### Determination of the biaxial strain in the (001) plane at which W3Mo5N8 (Cm) attains a given strain normal to the plane

The question to be answered is at which biaxial strain in the (001) plane the strain normal to the plane of W3Mo5N8 (Cm) reaches 1.21 %, within 0.10 %. It is answered by calculations with PET-MAD-S 1.6 in UPET 0.3.1. The settings at which a calculation may be performed are restricted to -2, -1, +1 and +2 %.

The search is begun at −2 %, where 1.48 % is found. The next setting is fixed by the observation that a crystal that is stretched in a plane usually gets thinner across it. As the present value is too high, the run is made at +1 %. It gives −0.77 %. The target is seen to lie between the results at −2 % and +1 %, so −1 %, which lies between them, is tried next. It gives 0.75 %. The target of 1.21 % cannot be met with the available settings. It falls between the results for the adjacent settings −2 % and −1 %, neither of which is close enough. The setting −2 % is the nearest, with 1.48 %. By straight-line interpolation, the target would be reached at about −1.6 %.